This search asks which biaxial strain in the (110) plane gives Li2S (antifluorite) a minimum direct gap of 4.032 eV, within 0.020 eV. The calculations are done with LDA in FLEUR. The crystal structures were relaxed beforehand with PBE. Runs can be done at 0, +1.2, +2.4 and +3.6 %, but not at any setting in between or beyond.

Our starting point is +2.4 %, which gives 3.758 eV. That is too low, and one run does not show which way to go, so a second run is made at 0 %. It gives 4.043 eV. This lies within the tolerance, and we stop here after two runs. Between the runs, an interpolated estimate for exactly 4.032 eV is about +0.09 %.